We look for the strain along [010] under uniaxial stress at which the density of WAs2 (C2/m) reaches 10.96 g/cm³, within 0.01 g/cm³, and answer this with PBEsol calculations in the unnamed plane-wave code. We restrict the search to 0, +1, +2 and +3 %, since the setup allows runs at these settings only.

At 0 %, the first calculation yields 11.07 g/cm³.

The result so far is too high. Since stretching a crystal usually lowers its density, the search moves to +1 %, which gives 11.01 g/cm³.

The last two runs define a straight line that meets the target at roughly +1.8 %. We take +2 %, the nearest available setting, and obtain 10.95 g/cm³.

The value is close enough to 10.96 g/cm³, so no further runs follow.

The following table collects every run from the steps above in the order we carried them out.

```
strain (%),density (g/cm³)
0,11.07
1,11.01
2,10.95
```